We want the biaxial strain in the (0001) plane at which the mean nearest-neighbour distance of NiS (NiAs type) reaches 2.3488 Å, within 0.0010 Å. rSCAN calculations in VASP answer this. Our data set gives results at -1, 0, +1 and +2 % only.

The first run, at +1 %, gives 2.3682 Å.

Physics points the way here: stretching a crystal usually moves its atoms apart. With the value too high, we pick −1 %. The result is 2.3491 Å.

At −1 % we get 2.3491 Å. That meets the target, after two runs in total.